### Which share of O replaced by S gives WMoO4 (Cmmm) the mean nearest-neighbour distance we want?

The task is to find the share of O replaced by S at which WMoO4 (Cmmm) has a mean nearest-neighbour distance of 2.1809 Å, within 0.0200 Å, using PBEsol calculations in VASP. Here the choice is restricted: a run can be set up at 0, 25, 50, 75 and 100 %, but nowhere else.

Starting at 25 %, the calculation gives 2.0367 Å. Too low, then. To learn which way the value moves, a second calculation at 0 % follows, and it yields 1.9636 Å. Drawing a straight line through the last two results points to roughly 74 %. The closest setting on offer, 75 %, yields 2.1915 Å. Close enough: the search is complete.